To find the pressure that brings the minimum direct gap of Sr2AlSbO6 (Fm-3m) to 2.1 eV (within 0.1 eV), I ran a series of PBE+D4 calculations in VASP 6.6.1. The only settings I can do runs at are 0, 5, 10, 15 and 20 GPa.

My first run was at 5 GPa, which gives 2.4 eV. This is above the target, but one run isn't enough to know where to go, so the second run was at 10 GPa, giving 2.7 eV. Fitting a straight line to the last two points puts the target near 0.0 GPa, so I ran the closest available setting, 0 GPa, and got 2.1 eV. That is within the tolerance, so I stopped there.